Search over strain along [010] under uniaxial stress for a target minimum direct gap in Sc2S3 (C2/m)

Sought here is the strain along [010] under uniaxial stress that gives Sc2S3 (C2/m) a minimum direct gap of 1.175 eV within 0.004 eV. The values come from PBEsol in GPAW. At settings other than -2.25, -1.5, -0.75 and 0 %, no runs can be done.

First run: −1.5 %, giving 1.148 eV. That is too low, and one run does not show which way to go, so a second run follows at 0 %. It gives 1.177 eV. The target of 1.175 eV is met within the tolerance, and the search is complete after two runs. For exactly 1.175 eV, interpolation gives about −0.103 %.